Here the goal is a maximum atomic spin moment of 4.214 μB, to within 0.100 μB, among 9 crystals that contain manganese. I did the calculations one by one with PBE+D3(BJ) in VASP.

The table below lists the volume per atom of every candidate, as known from earlier calculations.

| candidate | structure | volume per atom (Å³) |
|---|---|---|
| Mn4Te3Se | P4mm | 20.3 |
| TaMnS4 | P-6m2 | 17.2 |
| MnPbI2Cl2 | P2/m | 31.5 |
| VMn2SbTe5 | P3m1 | 25.3 |
| MnO2 | Pnnm | 9.4 |
| MnI2 | P4/mmm | 42.2 |
| MnPbF6 | P4/mmm | 18.8 |
| MnBi2Te4 | R-3m | 30.5 |
| VMn3O8 | R-3m | 10.9 |

For crystals that contain manganese, earlier results show that those with a larger volume per atom mostly have a larger maximum atomic spin moment, so I used that to guide the choice.

For VMn2SbTe5, my first candidate, the maximum atomic spin moment is 4.080 μB. To bring the value up, MnBi2Te4 is chosen for its larger volume per atom (30.5 Å³). Result: 4.170 μB. So this crystal is the answer, after two runs.